Which of 14 crystals with the Heusler structure has an elastic constant C12 of 189.6 GPa, to within 5.0 GPa? To answer this, the elastic constant C12 is calculated with LDA in GPAW for one candidate at a time. The mean nearest-neighbour distance of each candidate is known from earlier calculations and is listed below.

```
candidate	mean nearest-neighbour distance (Å)
ScNi2Sn	2.64
NaLi2As	2.72
TiNi2Sn	2.59
TiZnCu2	2.53
ZrZnCu2	2.62
TiTaMo2	2.72
TiAlCu2	2.55
TiGaNi2	2.49
Li2AuPd	2.56
HfInAg2	2.86
HfAlCu2	2.63
Li2AgAu	2.63
TaGaCu2	2.59
Ga2CuIr	2.58
```

Earlier results for crystals with the Heusler structure show that those with a larger mean nearest-neighbour distance mostly have a lower elastic constant C12, and this guides the choice of candidates.

The search begins with NaLi2As, whose elastic constant C12 is calculated to be 24.7 GPa. This result is too low, so a crystal with a smaller mean nearest-neighbour distance is taken next: TiGaNi2, with a mean nearest-neighbour distance of 2.49 Å. It gives 188.7 GPa. Accordingly, this is the crystal that was looked for, and no further candidates need be examined.